## Crystals of space group Pmn2_1 screened for maximum zone-centre phonon frequency without LO shift

Among 12 crystals of space group Pmn2_1, the target is a maximum zone-centre phonon frequency without LO shift of 2207.54 cm⁻¹ to within 30.00 cm⁻¹. Calculations use PBEsol in the unnamed code and treat one candidate at a time. Already available is the mean atomic mass of every candidate, as shown below.

```
candidate  mean atomic mass (u)
ZnAu2SiS4                    77
CsRbPb2I6                   139
ZnAg2SiS4                    55
InAlN2                       42
ZnCu2SiS4                    44
NiPtSiGe                     89
BaCaH4                       30
AlHO2                        15
TiGeO4                       31
GaAlN2                       31
Ga2SbAs                      84
NiRuSi2                      54
```

Earlier results for crystals of space group Pmn2_1 show that those with a higher mean atomic mass mostly have a lower maximum zone-centre phonon frequency without LO shift. This guides the choice of candidates. The search begins with Ga2SbAs, which gives 253.73 cm⁻¹. Since the value is below the target, the next candidate has a lower mean atomic mass: AlHO2 at 15 u, giving 2199.75 cm⁻¹. With this result the crystal in question is found, after two runs.